Selecting a crystal from crystals that contain indium by its band gap

Goal: one of 9 crystals that contain indium with a band gap of 0.4 eV, within 0.1 eV. Candidates are calculated singly with SCAN in VASP. The geometries come from a prior relaxation carried out with r2SCAN. The mean atomic mass of all candidates is known beforehand. It is given in the following table.

```
candidate         mean atomic mass (u)
NaInS2 (I-42d)                      50
Al2In4SbAs5 (Cm)                    84
Sc3Al2InN6 (Cm)                     32
Ga3In2As4P (R3m)                    77
AlIn4As3P2 (R3m)                    77
GaIn2Te3 (C2/m)                    114
YAlIn2N4 (C2/m)                     50
GaIn5N6 (P-4m2)                     61
In2CO (P3m1)                        64
```

In earlier results for crystals that contain indium, the band gap mostly went down when the mean atomic mass went up. This guides the search.

The first candidate is NaInS2, with a band gap of 2.5 eV. That is too high, so I take a crystal with a higher mean atomic mass next: GaIn2Te3, whose mean atomic mass is 114 u. It gives 0.0 eV. Below the target. A crystal with a lower mean atomic mass comes next, Al2In4SbAs5 with 84 u, giving 0.4 eV. This is the crystal I was looking for, so the search ends here.